For GeTe (R3m), the maximum zone-centre phonon frequency without LO shift should come to 167 cm⁻¹, within 1 cm⁻¹. Calculations with r2SCAN in the unnamed code determine the strain along [0001] under uniaxial stress needed. Calculations are available only at the following settings: 0, +1.2, +2.4 and +3.6 %.

The first run, at 0 %, gives 159 cm⁻¹.

Starting at an extreme setting gave a value below the target. The remaining candidates therefore all lie on one side, and +1.2 % is tried next. The result is 163 cm⁻¹.

The last two runs, joined by a straight line, point to about +2.4 %. The run at +2.4 %, the nearest setting, gives 167 cm⁻¹.

The search is complete, since the result now meets the target of 167 cm⁻¹ within the tolerance. It used three runs.